Which of 12 films with (110) faces has an ionisation energy of 4.78 eV, within 0.10 eV? The ionisation energy is calculated for one candidate at a time, with r2SCAN in the unnamed code.

Earlier calculations give the band gap for each candidate, as shown below.

| candidate | crystal structure | film | band gap (eV) |
|---|---|---|---|
| LiF(110) | rock salt | 21.3 Å | 6.960 |
| LaBiTe2O(110) | P4/nmm | 8.5 Å | 0.587 |
| Na3Bi(110) | Fm-3m | 16.1 Å | 0.163 |
| CuCl(110) | zinc blende | 11.2 Å | 1.874 |
| BeSe(110) | zinc blende | 3.7 Å | 4.032 |
| PaYO4(110) | I4_1/amd | 5.7 Å | 3.309 |
| MgHgTe2(110) | I-42d | 6.8 Å | 1.868 |
| In2GeTe(110) | I-42d | 9.0 Å | 1.050 |
| CdPb4Te5(110) | I4/m | 21.2 Å | 0.701 |
| MgSiP2(110) | I-42d | 8.1 Å | 1.311 |
| YScInN3(110) | I4mm | 9.4 Å | 1.199 |
| GaP(110) | zinc blende | 15.4 Å | 1.378 |

Since earlier results for films with (110) faces show that a larger band gap mostly comes with a higher ionisation energy, the candidates are chosen with this in mind. For MgSiP2(110), taken first, the result is 5.54 eV. This is too high, so a crystal with a smaller band gap is chosen next: Na3Bi(110), with a band gap of 0.163 eV. It gives 3.37 eV. According to a straight line through the last two points, the target lies at a band gap of about 0.909 eV. The remaining candidate closest to this is In2GeTe(110) (1.050 eV), giving 4.82 eV. This agrees with the target of 4.78 eV within the tolerance, which identifies the crystal sought after three runs.